This page records a search for the share of C replaced by Ge that brings the mean nearest-neighbour distance of SiC (wurtzite) to 1.873 Å (tolerance 0.020 Å), using mBEEF as implemented in VASP. Results can be obtained at 0, 16.7, 50, 83.3 and 100 %, but not at intermediate or further settings.

At 50 %, the initial calculation yields 2.022 Å. The result lies too high, and one run alone does not indicate the direction of change. A second calculation at 83.3 % yields 2.178 Å. Fitting a straight line to the two most recent points suggests about 18 %. The closest setting that can be used is 16.7 %, where the result is 1.931 Å. A linear estimate from the last two results places the target near 1 %, so the next run is made at 0 %, yielding 1.877 Å. The result is within the tolerance, so no further runs are needed. The search required four runs in total.